Calculations with PET-MAD-S 1.6 in UPET 0.3.1 are used to find the biaxial strain in the (0001) plane at which the in-plane stress of MgCdTe2 (P3m1) equals -0.9 GPa to within 0.1 GPa. Only the settings -1.5, -0.75, +0.75 and +1.5 % were available for the runs.

With +1.5 % as the first setting, the result is 1.0 GPa. It is known that more stretching needs more tensile stress. With the present value too high, the next run therefore uses +0.75 %, which yields 0.5 GPa. Drawing a straight line through the last two results puts the target at about -1.35 %, so the next run is at -1.5 %, the nearest setting available. It gives -0.9 GPa. The tolerance is satisfied at this point, which concludes the search.

All of the runs described so far are summarised below, in the sequence in which they were performed.

| strain (%) | in-plane stress (GPa) |
|---|---|
| 1.5 | 1.0 |
| 0.75 | 0.5 |
| -1.5 | -0.9 |